The question in this part is which of 12 crystals of three elements has an effective electron mass of 0.67 mₑ, within 0.03 mₑ, where the effective electron mass is calculated for one candidate at a time with PBE+D3 in Quantum ESPRESSO 7.5. For the structures, I used geometries that had been relaxed earlier with PBE+D3(BJ). The table below gives the minimum direct gap for each candidate, taken from earlier calculations.

```
candidate         minimum direct gap (eV)
Mg2IBr3 (P3m1)                      3.026
ZnSiN2 (R3m)                        0.737
In2SeS (P-3m1)                      0.575
MgZnCl4 (P2/m)                      4.465
B2PN (Cmm2)                         0.950
In4Se3S (P3m1)                      0.388
Al4Se3S (P3m1)                      2.199
CdGeI4 (Pm)                         2.193
Al2SeS (P-6m2)                      2.380
SbPF10 (P-1)                        4.135
GaInS2 (P6_3mc)                     0.991
GaInSe2 (P6_3mc)                    0.394
```

The choice of candidates was guided by earlier results for crystals of three elements, which show that those with a larger minimum direct gap mostly have a larger effective electron mass as well.

The first calculation was done for B2PN, and the result is 0.43 mₑ. The result is too low, which points to a larger minimum direct gap. The next candidate is therefore CdGeI4, with a minimum direct gap of 2.193 eV, and it gives 0.63 mₑ. Drawing a straight line through the last two results, the target would be reached at a minimum direct gap of about 2.442 eV, so the nearest remaining candidate, Al2SeS (2.380 eV), was calculated next and gives 0.67 mₑ. This meets the target of 0.67 mₑ within the tolerance, so the search ends with this crystal after three runs.